## Screening crystals that contain aluminium by minimum optical phonon frequency

We now seek, among 11 crystals that contain aluminium, a crystal with a minimum optical phonon frequency of 49.00 cm⁻¹, allowing 3.00 cm⁻¹. The minimum optical phonon frequency is obtained with SevenNet-l3i5 in SevenNet for one candidate after another. For each candidate, the bulk modulus is already known from previous calculations, and the table below gathers them.

```
candidate    structure  bulk modulus (GPa)
Al6CoRu3          P3m1                 136
AlInCdO4          Imma                 147
ScAlIn2N4           Cm                 139
Al3AgAs2Se2      P-4m2                  56
Al2CoCu2           R3m                 170
Lu2ScAlO6           R3                 170
Al2B2SbAs3          Cm                  61
Sc3Al4GaO12         R3                 192
Al4CoNiRu2      I4/mmm                 190
Y3Al4GaO12          R3                 161
Al4InN5           R-3m                 259
```

Among crystals that contain aluminium, a higher bulk modulus has mostly gone together with a higher minimum optical phonon frequency in earlier results, and the search makes use of this. The first candidate is Lu2ScAlO6, whose minimum optical phonon frequency comes out as 118.42 cm⁻¹. The result lies above the target. We therefore turn to a crystal with a lower bulk modulus, namely Al2B2SbAs3 (61 GPa), and obtain 66.78 cm⁻¹. Too high. Following the rule of thumb, we choose Al3AgAs2Se2, whose bulk modulus of 56 GPa is lower, and find 28.25 cm⁻¹. The search therefore finishes without finding the crystal it was meant to find. From the values obtained and the rule behind the choice of candidates, one expects that crystal to have a bulk modulus in the range from 56 GPa to 61 GPa. The candidates still untried all lie outside this range. The closest value seen so far is 66.78 cm⁻¹, obtained for Al2B2SbAs3.